Adjusting the biaxial strain in the (001) plane to reach a set volume per atom in Sr2CuO3 (Immm)

Using PBEsol in VASP 6.6.1, we determined the biaxial strain in the (001) plane required for the volume per atom of Sr2CuO3 (Immm) to equal 14.36 Å³ within 0.02 Å³. Runs are available at 0, +0.5, +1 and +1.5 % and at no other settings.

The first run was performed at +1 % and gave 14.47 Å³. The next setting, +0.5 %, was selected on physical grounds: the value so far was too high, and stretching a crystal usually gives it more volume. This run gave 14.37 Å³. With this value inside the tolerance, the search was concluded.